## Matching an elastic constant C12 specification within crystals that contain sulfur

Question: which of 11 crystals that contain sulfur has an elastic constant C12 of 48.1 GPa, within 1.0 GPa? The elastic constant C12 is calculated for one candidate at a time with PBE in GPAW. From earlier calculations, the volume per atom of each candidate is:

| candidate | structure | volume per atom (Å³) |
|---|---|---|
| LaS | rock salt | 25.44 |
| InS | rock salt | 22.89 |
| Na2S | P6_3/mmc | 20.79 |
| CdHgSeS | P3m1 | 28.33 |
| HfS | WC type | 17.27 |
| ZnBeS2 | P3m1 | 17.31 |
| ZnCdHgS3 | P3m1 | 24.28 |
| Zn5CdSeS5 | P3m1 | 21.61 |
| BaS | rock salt | 33.44 |
| ZnCd2SeS2 | P3m1 | 25.08 |
| CuInS2 | R-3m | 23.52 |

Earlier results for crystals that contain sulfur show that those with a larger volume per atom mostly have a lower elastic constant C12. This guides the choice of candidates.

The first candidate is LaS, and its elastic constant C12 comes out as 24.9 GPa. The value is below target. A smaller volume per atom should help, so Na2S (volume per atom 20.79 Å³) was run next and gives 48.5 GPa. Since this crystal fits, the search stops after two runs.